We look for the pressure that brings the mean nearest-neighbour distance of Ga3In4Sb4As3 (Cm) to 2.54 Å, with a tolerance of 0.01 Å, using r2SCAN calculations in VASP 6.6.1. Calculations are possible at 0, 1.5, 3 and 4.5 GPa, but not at any setting in between.

At 0 GPa, the first calculation gives 2.60 Å.

The current value is too high, and pressure usually brings the atoms closer together. This points towards 1.5 GPa, where the result is 2.58 Å.

A straight line through the last two runs reaches the target at about 4.5 GPa. The nearest available setting is 4.5 GPa, which gives 2.54 Å.

As this falls within the tolerance, we stop the search, having made three runs in total.